A target ionisation energy among films with (001) faces

The aim is to find, among 12 films with (001) faces, one with an ionisation energy of 7.377 eV (tolerance 0.100 eV). Each candidate is calculated in turn with r2SCAN in GPAW.

The table lists the mean nearest-neighbour distance of each candidate, taken from earlier calculations.

```
candidate    crystal structure    film  mean nearest-neighbour distance (Å)
AgCl(001)            rock salt  16.3 Å                                2.756
SnSe(001)            rock salt  12.0 Å                                2.711
AlGaS3(001)               C2/m  20.3 Å                                2.281
BaCl2(001)                Pnma  14.0 Å                                3.087
BaSe(001)            rock salt  10.0 Å                                3.286
BiVO4(001)              I4_1/a   8.7 Å                                1.825
MgC2(001)               I4/mmm  16.9 Å                                1.567
SrTe(001)            rock salt  13.4 Å                                3.318
AlN(001)             rock salt  14.2 Å                                2.015
NaBF4(001)                Cmcm   6.9 Å                                1.544
AlAs(001)                 Pa-3   7.0 Å                                2.417
BaS(001)             rock salt  12.9 Å                                3.154
```

Earlier results for films with (001) faces show that those with a larger mean nearest-neighbour distance mostly have a lower ionisation energy, which guides the choice.

For SrTe(001), the first candidate, the result is 4.754 eV.

Below the target, hence AlGaS3(001) next, whose mean nearest-neighbour distance of 2.281 Å is smaller. Result: 6.809 eV.

By a straight line through the last two results, the target lies at a mean nearest-neighbour distance of about 1.994 Å. The closest remaining crystal, AlN(001) (2.015 Å), gives 4.872 eV.

AlN(001) took the value further from the target despite its mean nearest-neighbour distance, so the rule of thumb has limits here. We continue. Since the value is too low, we pick NaBF4(001) with its smaller mean nearest-neighbour distance (1.544 Å) and obtain 9.687 eV.

A linear estimate from the last two results points to a mean nearest-neighbour distance near 1.770 Å, so we take BiVO4(001) (1.825 Å), the nearest remaining, and get 7.418 eV.

This lies close enough to the target of 7.377 eV, which makes this crystal the answer.